For HgCdSe2 (P-4m2), the density is to reach 7.26 g/cm³, within 0.03 g/cm³. The pressure needed for this is found with Stillinger-Weber calculations in LAMMPS. Values can be obtained at 0, 1, 2, 3 and 4 GPa, but not in between.

The first run, at 3 GPa, gives 7.38 g/cm³.

So far the value is too high. It is known that pressure raises the density. The search therefore moves to 1 GPa, which gives 7.13 g/cm³.

A straight line through the last two points crosses the target at about 2.0 GPa. The run at 2 GPa, the nearest setting, gives 7.26 g/cm³.

This is within the tolerance. The search ends here.